## Target lattice parameter a of ZrHf2TiO8 (R3m) and the corresponding pressure

A lattice parameter a of 3.547 Å, within 0.002 Å, was sought for ZrHf2TiO8 (R3m) by varying the pressure. All runs were performed with r2SCAN in the unnamed plane-wave code. Only the values 0, 2, 4, 6 and 8 GPa can be sampled in the calculations.

The first run, at 0 GPa, gave 3.555 Å.

Because pressure usually shortens the lattice parameters, a value that is too high indicates on which side the next setting should lie. Accordingly, 4 GPa was tried, with a result of 3.538 Å.

By a linear estimate, the target is reached at about 1.9 GPa. The run at the nearest setting, 2 GPa, yielded 3.546 Å.

This lies within the tolerance, and the search was ended after three runs.